## Solving for the share of As replaced by Sb at which Al3Ga4InAs8 (Pm) reaches a target density

We seek the share of As replaced by Sb at which Al3Ga4InAs8 (Pm) has a density of 4.57 g/cm³, within 0.01 g/cm³. The calculations use PET-OMat-S in UPET. Only the following settings can be computed: 0, 12.5, 50, 75 and 100 %.

First run: at 50 %, the value is 4.75 g/cm³.

The result exceeds the target. We need a second point to see the trend. At 75 %, the value is 4.83 g/cm³.

The value moved away from the target. So we switch sides and run at 12.5 %. The result is 4.62 g/cm³.

The direction was right, the step too short. We go on to 0 %. The value is 4.57 g/cm³.

The result is close enough to 4.57 g/cm³. No further run is needed.